## Finding the share of W replaced by Mo that gives WS2 (single layer) a chosen electron affinity

The task here is to find the share of W replaced by Mo that brings the electron affinity of WS2 (single layer) to 4.22 eV, with a tolerance of 0.02 eV. The answer comes from calculations with PBE using GPAW 26.7.0. Calculations are available only at the following settings: 0, 25, 50, 75 and 100 %.

A first run at 100 % yields 4.30 eV.

Since the first run already sat at one end of the range of settings and its value was too high, the remaining candidates all lie on one side of it. Of these, 50 % comes next, and it gives 4.15 eV.

A straight line through the last two runs reaches the target at about 73 %. The nearest available setting is 75 %, which gives 4.23 eV.

That is close enough to 4.22 eV, and the search stops after three runs.

For reference, the runs described above are collected in the following table, in the order they were carried out.

```
share replaced (%)  electron affinity (eV)
100                                   4.30
50                                    4.15
75                                    4.23
```